Finding a crystal with a given band gap among crystals that contain silicon

The task is to find, among 15 crystals that contain silicon, one with a band gap of 1.299 eV, within 0.200 eV. Candidates are calculated one after another with PW91 in PySCF. The crystal structures used here had been relaxed beforehand with PBE.

We already have the mean atomic mass for each crystal, as follows.

| candidate | mean atomic mass (u) |
|---|---|
| Si3N4 (I-43d) | 20.0 |
| Si2Ge3 (R3m) | 54.8 |
| K2BaSi4 (Ima2) | 46.8 |
| Si5Ge (P31m) | 35.5 |
| Si4Ge5Pb (I-4m2) | 68.3 |
| Si3Ge (P3m1) | 39.2 |
| SiGePb2C4 (P3m1) | 70.4 |
| HfMoSi (Pnma) | 100.8 |
| Si3N4 (P6_3/m) | 20.0 |
| SiC (P3m1) | 20.0 |
| W2Si3Ge (Amm2) | 87.4 |
| MnNi2Si (Heusler) | 50.1 |
| Si3SnS8 (C2) | 38.3 |
| Si16Ge2SnPb (Pm) | 46.0 |
| PtSi (wurtzite) | 111.6 |

Among crystals that contain silicon, a higher mean atomic mass has mostly gone with a smaller band gap in earlier results. This guides which candidate to try next.

The first candidate is Si2Ge3, and its band gap comes out as 0.483 eV. The result is too low. Going to a lower mean atomic mass leads us to Si3SnS8 (mean atomic mass 38.3 u), with a result of 2.223 eV. A linear estimate from the last two results places the target near a mean atomic mass of 47.1 u. The nearest remaining candidate is K2BaSi4 (46.8 u), which yields 1.164 eV. That is within the tolerance, so the search ends with this crystal.